Here is our question. Which of 13 crystals that contain iron has a net spin moment per atom of 1.30 μB, within 0.05 μB? We calculate the net spin moment per atom for one candidate at a time, using SCAN in VASP. The crystal structures were relaxed before these calculations. This was done with another method, r2SCAN.

The next table shows one known value per candidate. It is the density of states near the Fermi level, taken from earlier calculations.

```json
[
  {"candidate": "Sc2FeRuO6", "structure": "C2/m", "DOS within 0.2 eV of the Fermi level (states/eV per atom)": 0.2},
  {"candidate": "Fe3Co2Ni", "structure": "P4/mmm", "DOS within 0.2 eV of the Fermi level (states/eV per atom)": 0.8},
  {"candidate": "MnFeSb", "structure": "P-62m", "DOS within 0.2 eV of the Fermi level (states/eV per atom)": 0.7},
  {"candidate": "Sr2TaFeO6", "structure": "P4/mmm", "DOS within 0.2 eV of the Fermi level (states/eV per atom)": 0.1},
  {"candidate": "LaAl2FeO6", "structure": "P4/mmm", "DOS within 0.2 eV of the Fermi level (states/eV per atom)": 0.1},
  {"candidate": "ZnFeCo2", "structure": "Heusler", "DOS within 0.2 eV of the Fermi level (states/eV per atom)": 0.9},
  {"candidate": "FeCo2Pb", "structure": "Heusler", "DOS within 0.2 eV of the Fermi level (states/eV per atom)": 0.2},
  {"candidate": "FeRuBi2O6", "structure": "C2/m", "DOS within 0.2 eV of the Fermi level (states/eV per atom)": 0.3},
  {"candidate": "GaFeCo2", "structure": "Heusler", "DOS within 0.2 eV of the Fermi level (states/eV per atom)": 0.4},
  {"candidate": "NbFePb2O6", "structure": "P4/mmm", "DOS within 0.2 eV of the Fermi level (states/eV per atom)": 0.1},
  {"candidate": "FeCoPdPt", "structure": "Pmmm", "DOS within 0.2 eV of the Fermi level (states/eV per atom)": 0.4},
  {"candidate": "LiFeSb", "structure": "P4/nmm", "DOS within 0.2 eV of the Fermi level (states/eV per atom)": 0.5},
  {"candidate": "MnFeAs", "structure": "P-62m", "DOS within 0.2 eV of the Fermi level (states/eV per atom)": 0.3}
]
```

Here is a useful pattern from earlier results. Among crystals that contain iron, the net spin moment per atom is mostly larger when the density of states near the Fermi level is higher. This guides the search.

1. The search starts at ZnFeCo2. There the net spin moment per atom is 1.39 μB.
2. The target is lower than this. We move to a crystal with a lower density of states near the Fermi level. That is Fe3Co2Ni, at 0.8 states/eV per atom. The result is 2.23 μB.
3. The result for Fe3Co2Ni is a surprise. It lies further from the target, although the density of states near the Fermi level suggested otherwise. The density of states near the Fermi level is not the only factor. The search continues. Since the value is too high, GaFeCo2 is chosen next for its lower density of states near the Fermi level, 0.4 states/eV per atom. It gives 1.27 μB.

This crystal fits. The search is over.